## On the pressure at which Ti3SbO2 (P-3m1) attains a set mean nearest-neighbour distance

Sought: the pressure at which the mean nearest-neighbour distance of Ti3SbO2 (P-3m1) reaches 2.2252 Å, within 0.0020 Å. This is answered by calculations with r2SCAN in the unnamed code. Calculations are possible at 0, 3, 6, 9 and 12 GPa and at no other setting.

The search begins at 0 GPa, which gives 2.2645 Å. The value so far is too high. Since pressure usually brings the atoms closer together, 3 GPa was run next. It gave 2.2523 Å. A linear estimate from the last two runs puts the target near 9.7 GPa. The closest setting available is 9 GPa, which gives 2.2308 Å. The direction was right, the step too short. The next run, at 12 GPa, gives 2.2211 Å. The search ends without a match. Between 9 GPa and 12 GPa, which are adjacent settings, the target of 2.2252 Å is crossed, but neither result is within the tolerance. Closest: 12 GPa, giving 2.2211 Å. By linear interpolation, the target would be reached at about 10.7 GPa.

For reference, the runs are tabulated below in the order in which they were made.

```
pressure (GPa)  mean nearest-neighbour distance (Å)
0                                            2.2645
3                                            2.2523
9                                            2.2308
12                                           2.2211
```